Worked solution: matching the mean nearest-neighbour distance of Mo2TeSe2S (Cm) by choice of strain along [001] under uniaxial stress

The task is to find the strain along [001] under uniaxial stress that brings the mean nearest-neighbour distance of Mo2TeSe2S (Cm) to 2.5199 Å within 0.0006 Å. I use r2SCAN+D3(BJ) in VASP for each run. I can only carry out calculations at -1.2, 0, +1.2 and +2.4 % and at no other setting.

The first run, at +1.2 %, gives 2.5218 Å. 0 % is the next setting I try, because the value is too high and stretching a crystal usually moves its atoms apart. It yields 2.5198 Å. The result lies within the tolerance, and I end the search. Interpolation between the runs places exactly 2.5199 Å near +0.06 %.